The target is a density of states near the Fermi level of 0.56 states/eV per atom for TiH2 (fluorite), within 0.01 states/eV per atom. The setting to vary is biaxial strain in the (001) plane. Each run uses LDA in VASP 6.6.1. The settings at which a calculation may be performed are restricted to -4.5, -3, -1.5 and 0 %.

A first calculation at −1.5 % gives 0.49 states/eV per atom. This is too low. One run does not show which way to go. So the second run is at 0 %. It gives 0.56 states/eV per atom. This result is within the tolerance. In total the search used two runs.